A target Fermi velocity among crystals that contain bismuth

Calculations with PBE+D3(BJ), run in CP2K, are used here to find which of 13 crystals that contain bismuth has a Fermi velocity of 7.61 ×10⁵ m/s, within a tolerance of 0.20 ×10⁵ m/s, testing one candidate at a time.

The mean atomic mass of every candidate is already known and is listed in the table below.

\begin{tabular}{lr}
\hline
candidate & mean atomic mass (u) \\
\hline
BiSe3 (R3m) & 111.47 \\
BiS3 (R3m) & 76.29 \\
BiSb (NiAs type) & 165.37 \\
Cu3Bi (Fm-3m) & 99.90 \\
AgAu2Bi (F-43m) & 177.70 \\
BiTe3 (R3m) & 147.94 \\
Ag2HgBi (F-43m) & 156.33 \\
AgAu2Bi (P-6m2) & 177.70 \\
Ag2Bi (P6/mmm) & 141.57 \\
Zn2BiBr (R3m) & 104.91 \\
InBi (P4/nmm) & 161.90 \\
BiSb (zinc blende) & 165.37 \\
HgBiO2 (R-3m) & 110.39 \\
\hline
\end{tabular}

For crystals that contain bismuth, earlier results suggest a useful rule: where the mean atomic mass is higher, the Fermi velocity is mostly higher too. This helps decide which candidate to try.

We start with AgAu2Bi (F-43m). Its Fermi velocity is 10.06 ×10⁵ m/s. The result is above the target. Turning to a crystal with a lower mean atomic mass, we pick BiTe3 (147.94 u) and get 7.61 ×10⁵ m/s. The value now falls within the accepted range around the target, so this is the crystal the search was after.